At which pressure does the lattice parameter c of HfVW2N2 (P4mm) come to 7.490 Å, within 0.003 Å? I answered this with LDA calculations in VASP. The available settings are 0, 2, 4, 6 and 8 GPa. No runs are possible between or beyond these values.

The search began at 8 GPa, with a result of 7.426 Å. At this point the result was too low. It is known that pressure usually shortens the lattice parameters, and that told me which side to search on. The next setting was 4 GPa, with a result of 7.456 Å.

The last two runs put the target at about -0.5 GPa on a straight line. At 0 GPa, the nearest available setting, I got 7.489 Å. Since this lies within the tolerance, no further runs were needed. The search took three runs in total.